The question for Fe4Co3Ni (Cmmm) is at which strain along [010] under uniaxial stress its transverse strain reaches 0.653 %, within 0.070 %. We answer it with MEAM calculations in LAMMPS. The settings available for runs are -1.5, -0.75, +0.75 and +1.5 %, and only those.

The first run, at +1.5 %, gives -0.677 %.

So far the result is too low. We know that a crystal that is stretched in one direction usually shrinks across it, so that points to +0.75 % as the next setting. It gives -0.337 %.

A linear estimate from the last two points puts the target near -1.43 %, so we run the closest setting, -1.5 %, and get 0.691 %.

Good enough: it is inside the tolerance band around 0.653 %, so no further runs are needed.

Here is the full list of runs described above, in order:

| strain (%) | transverse strain (%) |
|---|---|
| 1.5 | -0.677 |
| 0.75 | -0.337 |
| -1.5 | 0.691 |